**On the pressure needed for a given volume per atom in MgZnSn2O6 (R3)**

Which pressure gives MgZnSn2O6 (R3) a volume per atom of 11.426 Å³, within 0.030 Å³, is determined here by calculations with PBEsol in SIESTA. Runs could be performed at 0, 2, 4, 6 and 8 GPa and at no other settings.

A first calculation at 0 GPa gives 11.593 Å³. The value so far was too high. Since pressure lowers the volume per atom, the next run moved to 4 GPa, which gave 11.303 Å³. A straight line through the last two runs reaches the target at about 2.3 GPa. The nearest available setting is 2 GPa, which gives 11.442 Å³. The result falls within the tolerance, which concluded the search.

For reference, the following table gathers every run described above in the sequence in which it was made.

```
pressure (GPa)  volume per atom (Å³)
0                             11.593
4                             11.303
2                             11.442
```